Here the question is which of 10 crystals of space group P3m1 reaches a minimum direct gap of 1.743 eV, give or take 0.100 eV. The minimum direct gap is computed for one candidate at a time, with PBE in Quantum ESPRESSO 7.5. The table below gives the formation energy for each candidate, taken from earlier calculations.

| candidate | formation energy (eV/atom) |
|---|---|
| Zr3Si5C8 | −0.04 |
| Mg3CdS4 | −1.24 |
| MgCd3Se2S2 | −0.78 |
| ScInO3 | −2.42 |
| LiAlO2 | −2.46 |
| Al2SbAs | −0.29 |
| LaScO3 | −3.31 |
| ScAlSb2 | −0.26 |
| BaLiLaHf3O9 | −3.25 |
| Mg2Zn4SeS5 | −0.97 |

We can use a trend from earlier results for crystals of space group P3m1: those with a higher formation energy mostly show a smaller minimum direct gap. The first candidate is MgCd3Se2S2, and its minimum direct gap comes out as 0.969 eV. Since the result is below the target, the next candidate should have a lower formation energy. We choose Mg3CdS4 (−1.24 eV/atom), which gives 2.239 eV. From a straight line through the two most recent results, the target corresponds to a formation energy of about −1.06 eV/atom. The closest remaining crystal is Mg2Zn4SeS5 (−0.97 eV/atom), with a result of 1.776 eV. This matches the target of 1.743 eV within the tolerance, so this crystal is the one we were looking for, found after three runs.